### Search for a target elastic constant C11 among crystals of space group I-4

Calculations with PBEsol in the unnamed code determine the elastic constant C11 of 10 crystals of space group I-4, one at a time, until one comes to 64.7 GPa, within 10.0 GPa. The following values of volume per atom come from earlier calculations on the candidates.

| candidate | volume per atom (Å³) |
|---|---|
| ZnBeGe2N4 | 10.2 |
| AlAgSiS4 | 21.4 |
| LiIn2AgTe4 | 32.7 |
| Ga2CdO4 | 14.3 |
| Cd2SiSnP4 | 22.9 |
| HfTiGe2O8 | 9.8 |
| Ga2CdSe4 | 25.2 |
| BeSO4 | 11.9 |
| LiIn2AgS4 | 23.1 |
| GaInHgTe4 | 32.5 |

For crystals of space group I-4, earlier results link the volume per atom to the elastic constant C11: where the volume per atom is larger, the elastic constant C11 is mostly lower. The choice of candidates follows this.

The first candidate is LiIn2AgTe4, with an elastic constant C11 of 43.0 GPa.

This is too low, so a crystal with a smaller volume per atom is next: Ga2CdSe4, at 25.2 Å³. It gives 53.2 GPa.

A straight line through the last two results puts the target at a volume per atom of about 16.7 Å³. Ga2CdO4 comes nearest among those left, at 14.3 Å³, and gives 114.1 GPa.

By a straight line through the two latest results, the target lies near a volume per atom of 23.1 Å³. The nearest remaining candidate is LiIn2AgS4, with 23.1 Å³, which gives 59.8 GPa.

This crystal meets the target of 64.7 GPa, so the search stops here.